Tuning the volume per atom of Cu2ZnSnS4 (I-42m) by strain along [110] under uniaxial stress

Which strain along [110] under uniaxial stress gives Cu2ZnSnS4 (I-42m) a volume per atom of 21.06 Å³? The tolerance is 0.01 Å³. Runs with BEEF-vdW in VASP settle this. Each run must use one of the settings 0, +0.75, +1.5 and +2.25 %.

The search starts at 0 %. The value there is 20.87 Å³. It is known that stretching a crystal usually gives it more volume. The value reached so far is too low. The next run therefore uses +1.5 %. Its result is 21.00 Å³.

Drawing a straight line through the last two results gives about +2.19 %. The closest setting available is +2.25 %. It yields 21.06 Å³. This is close enough to the target. No further runs are needed.